The task is to find, among 9 crystals of space group P-4m2 that contain nitrogen, one with a density of states near the Fermi level of 0.508 states/eV per atom (within 0.020 states/eV per atom). Candidates are calculated one by one using PBEsol in the unnamed code.

The mean atomic mass of each candidate is known in advance and listed here.

| candidate | mean atomic mass (u) |
|---|---|
| Bi2I2NCl | 120.20 |
| Cd2Co3Ni3N2 | 60.57 |
| TlCuSnN2 | 82.93 |
| RbAlCuN2 | 40.80 |
| VAlN2 | 26.48 |
| TiAlN2 | 25.72 |
| MnTlCuN2 | 70.18 |
| AlRuN2 | 39.02 |
| TiTlCuN2 | 68.76 |

Among crystals of space group P-4m2 that contain nitrogen, a higher mean atomic mass has mostly gone with a lower density of states near the Fermi level in earlier results. That guides the choice here.

1. We start with Bi2I2NCl and get 0.288 states/eV per atom.
2. The last result sits below the target. Next comes TlCuSnN2, with its lower mean atomic mass of 82.93 u, and it gives 0.252 states/eV per atom.
3. Against the rule of thumb, TlCuSnN2 ends up further from the target. The mean atomic mass is not the only thing that matters here. Since the result is too low, we turn to RbAlCuN2, which has a lower mean atomic mass (40.80 u). It gives 0.518 states/eV per atom.

This crystal meets the target, and we stop.